Which of 13 crystals of space group P2_13 has a mean nearest-neighbour distance of 2.350 Å, within 0.010 Å? The mean nearest-neighbour distance is calculated with MACE-MPA-0 in MACE, one candidate at a time. The mean atomic mass of each candidate is already known and is listed below.

| candidate | mean atomic mass (u) |
|---|---|
| IrSbSe | 130.98 |
| RhSi | 65.50 |
| ZrSO | 46.43 |
| MnGe | 63.78 |
| PdAsSe | 86.77 |
| ZrTeO | 78.27 |
| AlPt | 111.03 |
| PdGe | 89.53 |
| HfSn | 148.60 |
| RhSn | 110.81 |
| PdSbSe | 102.38 |
| PtGe | 133.86 |
| NiSi | 43.39 |

For crystals of space group P2_13, a larger mean nearest-neighbour distance has mostly been found together with a higher mean atomic mass in earlier results, and candidates are chosen on this basis.

A first calculation is made for PdSbSe, giving 2.655 Å. As the value lies above the target, NiSi is selected, having a lower mean atomic mass of 43.39 u. It gives 2.354 Å. This crystal is accordingly taken as the one that was looked for, and no further crystals are examined.